The task is to find the biaxial strain in the (001) plane at which the volume per atom of Si2As3PO14 (P1) reaches 10.43 Å³, to within 0.03 Å³. Calculations with PBEsol in VASP are used to answer it. Only the settings -2, -1, 0, +1 and +2 % are available for calculation.

At +2 % the result is 10.70 Å³. The result stands too high, and stretching a crystal usually gives it more volume. On that basis 0 % is chosen next and gives 10.42 Å³. That lies within tolerance, and no further runs are needed. For exactly 10.43 Å³, interpolation between the runs gives a setting of about +0.07 %.